Determination of the strain along [001] under uniaxial stress required for a target uniaxial stress in Nb3Ga (Pm-3n)

The strain along [001] under uniaxial stress at which the uniaxial stress of Nb3Ga (Pm-3n) reaches −6.655 GPa, within 0.600 GPa, was determined from PBE calculations performed with GPAW 26.7.0. No runs are possible at settings other than -3, -1.5, +1.5 and +3 %.

The first calculation, performed at −1.5 %, yielded −2.564 GPa.
The value obtained so far was too high. Since more stretching needs more tensile stress, the search moved to −3 %, which gave −6.344 GPa.
The search was completed after two runs, the setting −3 % giving −6.344 GPa, which satisfies the target.